## The lattice parameter a of LaS (rock salt) as a function of share of La replaced by Sc: locating a target value

For LaS (rock salt), we look for the share of La replaced by Sc that gives a lattice parameter a of 3.7884 Å, accepting a deviation of 0.0200 Å. The runs are done with CP2K at the PBE level. The runs can only be carried out at the following settings: 0, 33.3, 66.7 and 100 %.

The starting point is 33.3 %, with a result of 3.9620 Å. The value is above the target. A single run does not show the direction, so we try 100 % next and obtain 3.6791 Å. From a linear estimate through the two most recent runs, the target should lie at about 74 %. The next run is at 66.7 %, the nearest available setting, and gives 3.7960 Å. With this, the target of 3.7884 Å is met within the tolerance, and the search stops.

The following table summarises the runs in the sequence in which they were performed.

| share replaced (%) | a (Å) |
|---|---|
| 33.3 | 3.9620 |
| 100 | 3.6791 |
| 66.7 | 3.7960 |